Here we search for the biaxial strain in the (0001) plane that gives AlGa2InO6 (R3) a band gap of 2.589 eV, with a tolerance of 0.040 eV, by running LDA calculations in CP2K. The geometry of each crystal comes from an earlier relaxation with PBEsol, a separate method. Runs are available at -4.5, -3, -1.5 and 0 % and at no other settings.

Our starting point is -3 %, which gives 2.789 eV. That is too high. With one run we cannot yet tell which way to go, so we try -4.5 % next and get 2.823 eV. We moved away from the target, so the next run is on the other side, at 0 %. The result is 2.522 eV. From a linear estimate through the last two runs we get about -1.0 %, so we run at the nearest available setting, -1.5 %. It gives 2.697 eV. None of the available settings gives a result within the tolerance. The target of 2.589 eV falls between the results for -1.5 % and 0 %, which are neighbours. The closest is 0 %, with 2.522 eV. Linear interpolation between the two results suggests the target would be met at about -0.6 %.

For reference, here are all the runs from this section, in the order they were carried out.

```json
[
  {"strain (%)": -3, "band gap (eV)": 2.789},
  {"strain (%)": -4.5, "band gap (eV)": 2.823},
  {"strain (%)": 0, "band gap (eV)": 2.522},
  {"strain (%)": -1.5, "band gap (eV)": 2.697}
]
```